Among 9 crystals of space group Cmmm that contain oxygen, I look for one with a maximum atomic spin moment of 1.7 μB, allowing 0.1 μB either way. Each candidate is calculated separately with LDA in SIESTA 5.4.2. For the structures themselves I relied on a prior relaxation with PBE. The table shows the density of states near the Fermi level of the candidates, taken from earlier calculations.

| candidate | DOS within 0.2 eV of the Fermi level (states/eV per atom) |
|---|---|
| NbCrS2O2 | 0.42 |
| VCrS2O2 | 0.48 |
| TaCrS2O2 | 0.40 |
| NbRuO4 | 0.67 |
| TiTaO4 | 0.65 |
| TaVO4 | 0.60 |
| NbVO4 | 0.62 |
| CrPS2O2 | 0.38 |
| TiRuO4 | 0.62 |

For crystals of space group Cmmm that contain oxygen, earlier results suggest that the maximum atomic spin moment is mostly smaller where the density of states near the Fermi level is higher. I let this guide the search.

I begin the search with TaCrS2O2 and obtain a maximum atomic spin moment of 2.6 μB. The result lies above the target. Next I take VCrS2O2, with a higher density of states near the Fermi level of 0.48 states/eV per atom, and obtain 2.4 μB. Too high, so the next candidate should have a higher density of states near the Fermi level. I pick TaVO4, with 0.60 states/eV per atom, which gives 1.7 μB. That matches the target of 1.7 μB, and I stop after three runs.